Among 11 crystals of space group R3m that contain silicon, one with an elastic constant C11 of 238 GPa within 9 GPa is sought. Each candidate is calculated separately using MACE-MPA-0 in MACE.

From earlier calculations, the formation energy of each candidate is known. The values are given in the following table.

| candidate | formation energy (eV/atom) |
|---|---|
| HfTaSiC | −0.5977 |
| Co2Ni2RuSi10 | −0.4113 |
| ZrWSiC | −0.3346 |
| Co2PdRu2Si10 | −0.3370 |
| TiTaSiC | −0.6147 |
| CuSiAsS | −0.2850 |
| Si4SnC5 | 0.0221 |
| TiWSiC | −0.4369 |
| Si7Sn3 | 0.1400 |
| ZrTaSiC | −0.5663 |
| CoNiSi2Bi2 | 0.1477 |

For crystals of space group R3m that contain silicon, earlier results indicate that the elastic constant C11 is mostly lower when the formation energy is higher. This rule guided the next choice.

The first candidate is TiTaSiC, with an elastic constant C11 of 291 GPa. The value is above the target, and TiWSiC, with a higher formation energy of −0.4369 eV/atom, is tried next. It gives 331 GPa. The value for TiWSiC is further from the target than expected from its formation energy, which shows that formation energy is not all that counts. Because the result is too high, ZrWSiC is calculated next, as its formation energy of −0.3346 eV/atom is higher. It gives 237 GPa. The result matches the target of 238 GPa, so this is the crystal sought. The search took three runs.